**Choice of the biaxial strain in the (001) plane for a wanted in-plane stress in W3Mo3B2P2 (Amm2)**

The in-plane stress of W3Mo3B2P2 (Amm2) is to be brought to 4.00 GPa, within 0.70 GPa. The required biaxial strain in the (001) plane is found by runs with PET-MAD-S 1.6, done in UPET. No settings other than -2, -1, +1 and +2 % can be used for the runs.

A first run at −1 % gives −3.84 GPa. +1 % is chosen next. The reason is that the current value is too low and more stretching needs more tensile stress. The run at +1 % gives 3.87 GPa. The target of 4.00 GPa is therefore reached within the tolerance. The search stops here.